This experiment searches 8 crystals of four elements for a minimum optical phonon frequency of 158.2 cm⁻¹, with a tolerance of 4.0 cm⁻¹. The minimum optical phonon frequency of each candidate is obtained separately with PET-OMat-S in UPET. For each candidate, the bulk modulus is already available from previous calculations, as follows.

| candidate | bulk modulus (GPa) |
|---|---|
| LaVBN (P4/nmm) | 134.4 |
| VAlSiC (R3m) | 151.7 |
| Al2In3Sb4As (R3m) | 42.4 |
| KScAl2Au2 (Cm) | 45.0 |
| ZrTi2MoC4 (C2/m) | 257.5 |
| Si3Ge3Sn2C2 (Cm) | 85.6 |
| LiFeAsO4 (I-4) | 51.7 |
| ZrTiIrMo (F-43m) | 190.5 |

Among crystals of four elements, earlier calculations indicate that a higher bulk modulus usually goes with a higher minimum optical phonon frequency, and the search is guided accordingly. First to be calculated is KScAl2Au2, with 61.7 cm⁻¹. The result falls short of the target. The next candidate therefore has a higher bulk modulus: ZrTiIrMo (190.5 GPa), which gives 157.4 cm⁻¹. The result matches the target of 158.2 cm⁻¹, so this crystal is the one looked for, found after two runs.